### Target density of CsPt2Se3 (R-3m): search over biaxial strain in the (10-10) plane

For CsPt2Se3 (R-3m), the biaxial strain in the (10-10) plane is varied until the density is 7.582 g/cm³ within 0.020 g/cm³. All runs use LDA in VASP 6.6.1. The settings open to calculation are -1, 0, +1 and +2 %, and no others.

The first run, at 0 %, gives 7.802 g/cm³. The value so far is too high. Since stretching a crystal usually lowers its density, the next run uses +1 %, which gives 7.696 g/cm³. The last two runs, joined by a straight line, put the target at about +2.1 %. The run at +2 %, nearest available, gives 7.591 g/cm³. The result is within the tolerance, and the search stops.